Which biaxial strain in the (0001) plane brings the density of TaWSe4 (P-6m2) to 9.109 g/cm³, within 0.010 g/cm³, can be answered with PBE+D3(BJ) calculations in VASP 6.6.1, and that is what was done here. We can run the calculation at 0, +0.5, +1 and +1.5 % and at no other setting.

At +1.5 %, the first result is 9.012 g/cm³. The value so far is too low, and since stretching a crystal usually lowers its density, the next setting to try is +1 %, which gives 9.073 g/cm³. From a straight line through the last two runs, the target should be met at around +0.70 %. The closest setting is +0.5 %, and it gives 9.134 g/cm³. No available setting hits the target. The neighbouring settings +0.5 % and +1 % bracket 9.109 g/cm³, yet both miss it by more than the tolerance, with +0.5 % coming closest at 9.134 g/cm³. Interpolating linearly between them puts the target at roughly +0.70 %.